Candidates: 12 crystals of four elements. The elastic constant C13 of each is calculated in turn with PET-OMat-S in UPET until one reaches 95.2 GPa within 5.0 GPa. For each candidate, mean nearest-neighbour distance is already available from earlier calculations:

```
candidate,mean nearest-neighbour distance (Å)
Mn2CoNi12Pt (I4/mmm),2.4985
Na2Re2AsP (P4mm),2.6424
Cr2WMoN4 (P3m1),2.0844
Al2GaSb2As (P3m1),2.5867
AlGa2BN4 (P-42m),1.7558
Hf3Fe6Sn2C (P-3m1),2.3855
Fe2Co4GePb (P4/mmm),2.5129
TiTaAlRu (P4mm),2.7002
CrCd2Pt2Ru (R3m),2.6564
Al2FeBiO6 (R3),1.9585
Ta3NbV2N6 (P-6),2.0596
Fe4CoNi2Pt (P4mm),2.4873
```

Guide for crystals of four elements: a larger mean nearest-neighbour distance mostly means a lower elastic constant C13, according to earlier results. Starting with Al2GaSb2As, the calculated elastic constant C13 is 24.9 GPa. The result is below the target, so the next candidate has a smaller mean nearest-neighbour distance: Cr2WMoN4, at 2.0844 Å. It gives 150.6 GPa. By a linear estimate from the last two results, the target lies at a mean nearest-neighbour distance near 2.3058 Å. Hf3Fe6Sn2C, at 2.3855 Å, is the closest remaining candidate and gives 92.6 GPa. This crystal satisfies the requirement, so no further candidates are checked. Total: three runs.